Among 8 crystals of space group C222 that contain oxygen, which one has a density of 6.66 g/cm³ (within 0.04 g/cm³)? We compute candidates singly with PBE in CP2K 2026.2.

The candidates and their known mean atomic masses:

| candidate | mean atomic mass (u) |
|---|---|
| TiSn2O6 | 42.4 |
| TiGe2O6 | 32.1 |
| TiC2O6 | 18.7 |
| TiSi2O6 | 22.2 |
| HfSi2O6 | 36.7 |
| Si4GeSnO12 | 27.5 |
| ZrHf2NbO8 | 55.8 |
| Si2CO6 | 18.2 |

Earlier results on crystals of space group C222 that contain oxygen guide the search. In that group, crystals whose mean atomic mass is higher mostly have a higher density.

We start with TiC2O6, which gives 2.65 g/cm³. That is too low, so we take a crystal with a higher mean atomic mass: TiSn2O6, with 42.4 u. It gives 3.14 g/cm³. Since the value is too low, we choose ZrHf2NbO8, with a higher mean atomic mass of 55.8 u, and obtain 6.63 g/cm³. That matches the target 6.66 g/cm³ within the tolerance, and the search stops at this crystal after three runs.